## Target transverse speed of sound among crystals of space group I-4m2

This search goes through 11 crystals of space group I-4m2 to find a transverse speed of sound of 4.2 km/s within 0.1 km/s. The calculations use r2SCAN in VASP, one candidate at a time. Earlier calculations provide the mean nearest-neighbour distance for every candidate. The following table collects these values.

\begin{tabular}{lr}
\hline
candidate & mean nearest-neighbour distance (Å) \\
\hline
Al4GaAs3N2 & 2.214 \\
Al3As2P & 2.419 \\
Be2Cd3Se4S & 2.440 \\
ZrSiGeSnO8 & 1.760 \\
Al2GaSb3 & 2.669 \\
Al2CuAsSe2 & 2.423 \\
AlIn2N3 & 2.039 \\
Al2GaAs3 & 2.456 \\
In3As2P & 2.606 \\
Si2Ge & 2.379 \\
Al2GaP3 & 2.366 \\
\hline
\end{tabular}

Earlier results for crystals of space group I-4m2 show that those with a larger mean nearest-neighbour distance mostly have a lower transverse speed of sound. This guides the choice among the candidates.

Starting with Al2GaSb3, the result is 2.7 km/s. Too low a result calls for a smaller mean nearest-neighbour distance. The candidate Al4GaAs3N2, at 2.214 Å, gives 3.8 km/s. A straight line through the last two results puts the target at a mean nearest-neighbour distance of about 2.049 Å. Of the remaining candidates, AlIn2N3 comes nearest, with 2.039 Å. It gives 3.5 km/s. AlIn2N3 does not follow the rule of thumb, as its result moved away from the target. Other factors besides the mean nearest-neighbour distance play a role. Since the value is too low, ZrSiGeSnO8 is taken next for its smaller mean nearest-neighbour distance of 1.760 Å. The result is 4.2 km/s. The search ends with ZrSiGeSnO8, whose value of 4.2 km/s meets the target. This required four runs.